# Screening crystals of space group P3m1 for a wanted value of the density of states near the Fermi level

Out of 12 crystals of space group P3m1 we seek one whose density of states near the Fermi level is 0.44 states/eV per atom to within 0.02 states/eV per atom, computing the density of states near the Fermi level for one candidate at a time with LDA in GPAW. The structures used here had been relaxed beforehand with a different method, r2SCAN+D3(BJ).

The following table lists the candidates with their mean atomic mass, which is known beforehand.

| candidate | mean atomic mass (u) |
|---|---|
| ZrTiSeS3 | 52.37 |
| VPt2Te3Se3 | 117.87 |
| TaPt2Te3Se3 | 132.31 |
| HfTaSnS6 | 74.50 |
| HfTaSnTe6 | 138.19 |
| VSnSe2S2 | 65.29 |
| PtSnSe3S | 97.13 |
| TaNbSeS3 | 74.83 |
| ReSnSe2S2 | 87.83 |
| NbWTeSe3 | 106.88 |
| HfTaSnSe6 | 105.78 |
| TiSn2Se3S3 | 68.71 |

Among crystals of space group P3m1, a higher mean atomic mass has mostly gone together with a higher density of states near the Fermi level in earlier results. The search uses this as a guide. Starting with HfTaSnSe6, the calculated density of states near the Fermi level is 0.29 states/eV per atom. The result lies below the target, which points to a higher mean atomic mass. The next candidate is VPt2Te3Se3, with 117.87 u, and it gives 0.45 states/eV per atom. The deviation is within the tolerance. The crystal sought has therefore been found after two runs.